Target: an effective electron mass of 0.7 mₑ, within 0.1 mₑ. Candidates: 8 crystals that contain indium. Method: revPBE in GPAW 26.7.0, one calculation at a time. Structures: relaxed first with PBE, a separate method. We start from known values. Earlier calculations give the following minimum direct gap for the candidates:

| candidate | minimum direct gap (eV) |
|---|---|
| YAlIn2N4 (Cm) | 1.01 |
| ScIn3O6 (R3) | 2.19 |
| AlGaIn2N4 (Cm) | 0.77 |
| ScInCu2O4 (P-3m1) | 0.95 |
| GaIn3O6 (R3) | 1.32 |
| AlIn3O6 (R3) | 1.75 |
| AlInN2O8 (C2) | 3.35 |
| AlGaInP3 (P3m1) | 1.12 |

Earlier results for crystals that contain indium show a trend. Those with a larger minimum direct gap mostly have a larger effective electron mass. This guides the choice.

For YAlIn2N4, the first candidate, the calculation gives 0.1 mₑ. The result is below the target. So the next pick is ScIn3O6, with a larger minimum direct gap of 2.19 eV. It gives 0.3 mₑ. The value falls short. The choice moves to a larger minimum direct gap: AlInN2O8, at 3.35 eV. It gives 0.7 mₑ. That is close enough to 0.7 mₑ. This crystal is the answer.